Finding the pressure that gives W (bcc) a chosen Fermi velocity

Using VASP with r2SCAN+SOC, we search for the pressure giving W (bcc) a Fermi velocity of 8.46 ×10⁵ m/s, within 0.01 ×10⁵ m/s. The available settings are 0, 2, 4 and 8 GPa, and runs are limited to these.

The first run, at 0 GPa, gives 8.35 ×10⁵ m/s. Since the opening run used a limiting setting and its value was too low, only one side is left to try. Running 4 GPa next gives 8.46 ×10⁵ m/s. The target of 8.46 ×10⁵ m/s is thus met within the tolerance after two runs.